Among 14 crystals of two elements, which one has a volume per atom of 15.21 Å³, to within 0.40 Å³? Candidates are calculated one after the other with LDA in the unnamed code.

The following table lists the candidates and their known mean atomic mass.

```
candidate   structure  mean atomic mass (u)
CdPd           P4/mmm                 109.4
Cd3Pd      Cu3Au type                 110.9
CO2              Cmce                  14.7
CuO            P4/mmm                  39.8
MgH2           rutile                   8.8
SiO2           I4/mmm                  20.0
ZrB         rock salt                  51.0
CO2          P4_32_12                  14.7
Al2O3        corundum                  20.4
Ti3Zn            R-3m                  52.2
AlCu        CsCl type                  45.3
W3N4            Pm-3m                  86.8
TaN         rock salt                  97.5
CdSe         wurtzite                  95.7
```

The selection of candidates is guided by earlier results for crystals of two elements, in which a higher mean atomic mass mostly goes with a larger volume per atom.

For AlCu, the first crystal considered, the calculation gives 12.50 Å³. Being below the target, this result points to a crystal with a higher mean atomic mass. Ti3Zn, whose mean atomic mass is 52.2 u, gives 14.94 Å³. The value agrees with the target of 15.21 Å³ within the tolerance, so this crystal is the one being looked for.